The task is to find, among 9 crystals of three elements, one whose volume per atom is 12.4 Å³ within 0.5 Å³. The volume per atom comes from PET-OMat-S+D3(BJ) calculations in UPET, run for one candidate at a time.

Every candidate has a known mean atomic mass, shown in the following table.

```
candidate	mean atomic mass (u)
B5P3N2 (Imm2)	17
Si7SnC8 (P3m1)	26
SiGeP2 (P3m1)	41
ZrHfSe4 (P2/m)	98
ZrHf3S8 (P-3m1)	74
Ga3As2P (Cc)	65
Hf2As2S (P-3m1)	108
NbVO5 (Pm)	32
ScBiO3 (P6_3/mmc)	60
```

Earlier results for crystals of three elements show that those with a higher mean atomic mass mostly have a larger volume per atom. That guides the choice of the next candidate.

Starting with ZrHf3S8, the calculated volume per atom is 21.6 Å³. Too high. The next candidate is B5P3N2, whose mean atomic mass is lower at 17 u, and it gives 9.0 Å³. Drawing a straight line through the last two results gives a mean atomic mass of roughly 32 u. The closest remaining match is NbVO5 at 32 u, with a result of 12.6 Å³. This is close enough to 12.4 Å³, and the search ends here after three runs.